Among 11 crystals that contain strontium, we look for a band gap of 2.726 eV within 0.100 eV, running LDA+U calculations in SIESTA for one candidate at a time. All structures have already been relaxed with PBEsol, and we use them as they are. For every candidate, the mean atomic mass is known in advance. The table lists it.

```json
[
  {"candidate": "Sr2ZrTiO6", "structure": "I4/m", "mean atomic mass (u)": 41},
  {"candidate": "BaSr2Hf3O9", "structure": "P-3m1", "mean atomic mass (u)": 66},
  {"candidate": "Sr2ZrTiO6", "structure": "P4/mmm", "mean atomic mass (u)": 41},
  {"candidate": "Sr2HfTiO6", "structure": "I4/m", "mean atomic mass (u)": 50},
  {"candidate": "Sr2TiPbO6", "structure": "P4/mmm", "mean atomic mass (u)": 53},
  {"candidate": "BaSrZrTiO6", "structure": "Pmm2", "mean atomic mass (u)": 46},
  {"candidate": "Sr2ZrTiO6", "structure": "Amm2", "mean atomic mass (u)": 41},
  {"candidate": "BaSrHf2O6", "structure": "Fm-3m", "mean atomic mass (u)": 68},
  {"candidate": "BaSrTi2O6", "structure": "Fm-3m", "mean atomic mass (u)": 42},
  {"candidate": "BaSrHfTiO6", "structure": "F-43m", "mean atomic mass (u)": 55},
  {"candidate": "SrTi2B2O7", "structure": "R32", "mean atomic mass (u)": 26}
]
```

Among crystals that contain strontium, a higher mean atomic mass mostly goes with a larger band gap, according to earlier results. The search uses this to pick candidates.

1. First we calculate BaSrTi2O6 and obtain 2.044 eV.
2. The result is too low, so we move to a crystal with a higher mean atomic mass: Sr2TiPbO6, with 53 u. It gives 1.046 eV.
3. This time the rule of thumb fails: Sr2TiPbO6 moves the result away from the target. We keep in mind that mean atomic mass is not all that counts and go on. We are below the target and move to a higher mean atomic mass: BaSrHf2O6, at 68 u, yields 3.493 eV.
4. By linear estimate from the last two results, the target lies near a mean atomic mass of 63 u. The closest remaining candidate, BaSr2Hf3O9 at 66 u, gives 3.508 eV.
5. For BaSr2Hf3O9, the value moves the wrong way despite its mean atomic mass. So mean atomic mass is not the only factor, and the search continues. To bring the value down, we take BaSrHfTiO6, a crystal with a lower mean atomic mass of 55 u. The result is 2.715 eV.

With this result the crystal matches 2.726 eV, and the search stops after five runs.